The task is to find, among 10 sheets that contain tellurium, one whose ionisation energy is 5.20 eV within 0.06 eV. Calculations use r2SCAN in VASP 6.6.1, one crystal at a time. Structural relaxation used a different method, PBE+D3(BJ). The band gap of each candidate, known from earlier calculations:

| candidate | form | band gap (eV) |
|---|---|---|
| MnBi2Te4 | 2 layers | 0.8 |
| Sc2Te3 | 3 layers | 0.6 |
| Bi2Sb4Te6Se3 | 2 layers | 0.6 |
| Bi2Te2Se | turned 180°, Te over Te | 1.0 |
| Bi2TeSe2 | single layer | 1.5 |
| CdMoTeO6 | single layer | 3.5 |
| MnBiSbTe4 | 2 layers | 0.6 |
| Sb4Te5Se | 2 layers | 0.5 |
| Bi2Te3 | single layer | 1.4 |
| Sb2Te3 | parallel, Te over Sb | 0.6 |

Guide for sheets that contain tellurium, from earlier results: a larger band gap mostly comes with a higher ionisation energy. First: Bi2Te3, with an ionisation energy of 5.57 eV. That is too high, so a crystal with a smaller band gap is next: Bi2Te2Se, at 1.0 eV. It gives 5.38 eV. The result exceeds the target, so the search moves to a smaller band gap: MnBi2Te4 (0.8 eV) yields 4.71 eV. No match found. The expected band gap runs from 0.8 eV to 1.0 eV, based on the results so far and the search rule. No untried candidate lies in this interval. The nearest result was that of Bi2Te2Se, at 5.38 eV.